## Search for the biaxial strain in the (001) plane at which MgCl2 (rutile) reaches a set volume per atom

I want to find the biaxial strain in the (001) plane at which MgCl2 (rutile) has a volume per atom of 21.1 Å³, within 0.1 Å³. For this, I run SCAN calculations in VASP. I can run the calculations only at the following settings: -2, -1, 0, +1 and +2 %.

I start at 0 %. The result is 21.5 Å³.

The result so far is too high. Since stretching a crystal usually gives it more volume, I move to -2 %, which gives 21.0 Å³.

The result lies within the tolerance. I end the search after two runs.

Interpolating the results, exactly 21.1 Å³ corresponds to about -1.60 %.